We want the mean nearest-neighbour distance of VNiCu (Imm2) to come to 2.453 Å, within 0.005 Å, by changing the strain along [001] under uniaxial stress. Calculations with PBEsol in the unnamed code show when it does. Keep in mind that runs can be done at -3, -1.5, 0, +1.5 and +3 % and nowhere in between.

The first run, at +1.5 %, gives 2.505 Å. Because stretching a crystal usually moves its atoms apart, a value that is too high points to 0 %. That run gives 2.484 Å. Closer, but not there yet, so the next run goes on to -3 %: 2.415 Å. From the last two runs, a linear estimate puts the target at about -1.3 %. At -1.5 %, the nearest available setting, the result is 2.451 Å. The result is within the tolerance, so no more runs are needed. The search took four runs.